### Search for a given mean nearest-neighbour distance among crystals that contain nickel

The question addressed here is which of 11 crystals that contain nickel has a mean nearest-neighbour distance of 2.46 Å, within 0.01 Å. The mean nearest-neighbour distance is calculated for one candidate at a time with r2SCAN in VASP 6.6.1.

For all candidates, the mean atomic mass is available beforehand and appears in the table that follows.

| candidate | mean atomic mass (u) |
|---|---|
| NiAg3 (Cu3Au type) | 95.6 |
| NiO (CsCl type) | 37.3 |
| Al7NiPt2Ru4 (P4mm) | 74.4 |
| TaNb3Ni8 (P3m1) | 77.4 |
| MnNi2Sb (Heusler) | 73.5 |
| Co4NiSi10 (Immm) | 38.4 |
| NiAg2Sn (Pm) | 98.3 |
| NiGe2 (fluorite) | 68.0 |
| LaNi2Si2 (I4/mmm) | 62.5 |
| Fe3Co2Ni7 (P-4m2) | 58.0 |
| TaCo2Ni (R-3m) | 89.4 |

The choice of candidates rests on earlier findings for crystals that contain nickel, according to which their mean atomic masses and mean nearest-neighbour distances mostly increase together. The initial candidate, NiO, gives a value of 2.24 Å. Because this value is below the target, the next calculation concerns NiGe2, whose mean atomic mass is higher, at 68.0 u. It returns 2.46 Å. The result matches the target of 2.46 Å, so this crystal is the one sought, found after two runs.